VASP 6.6.1 calculations with PBE guide the search. The target is a mean nearest-neighbour distance of 2.201 Å for Ba2ZrTiO6 (P4/mmm), within 0.002 Å. We vary the biaxial strain in the (001) plane. We can run the calculation only at -4.5, -3, -1.5 and 0 %.

The first run, at -4.5 %, gives 2.156 Å. Here stretching a crystal usually moves its atoms apart. Our result is too low, so -3 % is the sensible next step. It yields 2.178 Å. We draw a straight line through the last two results. It hits the target near -1.4 %. We run at -1.5 %, the closest setting, and get 2.188 Å. A straight line through the last two runs reaches the target at about +0.4 %. The nearest available setting is 0 %. It gives 2.200 Å. That is close enough to 2.201 Å, and we stop here after four runs.